This search goes through 9 films that contain titanium one at a time, calculating the maximum atomic spin moment with PBE in GPAW, until one reaches 1.3 μB within 0.1 μB. The geometries used here come from an earlier relaxation with PBEsol.

From earlier work, the density of states near the Fermi level of each candidate is as follows.

```
candidate,crystal structure,film,DOS within 0.2 eV of the Fermi level (states/eV per atom)
Ti3BSe2(100),–,"10 Å, B at the surface",0.69
TiWMoSi6(001),–,"10 Å, Ti at the surface",0.58
TiAlCuIr(110),–,"8 Å, Ti at the surface",0.62
Ti2Co3Pt(110),–,"12 Å, Pt at the surface",0.81
Mg2TiAl3Cu2(001),–,"14 Å, Ti at the surface",0.53
Ti4CuSi3(100),–,"13 Å, Cu at the surface",0.66
Ti3Nb3Se2O10(100),–,"10 Å, Se at the surface",0.50
TiCo3(111),Cu3Au type,8.2 Å,1.05
TiFeRh2(110),–,"8 Å, Ti at the surface",1.01
```

For films that contain titanium, earlier data show a larger maximum atomic spin moment mostly accompanying a higher density of states near the Fermi level. That trend informs which candidate comes next.

We begin with TiAlCuIr(110). Its maximum atomic spin moment is calculated as 0.0 μB. Since that is too low, Ti2Co3Pt(110) is run next for its higher density of states near the Fermi level (0.81 states/eV per atom). It gives 1.3 μB. This crystal is the one sought, and the search ends.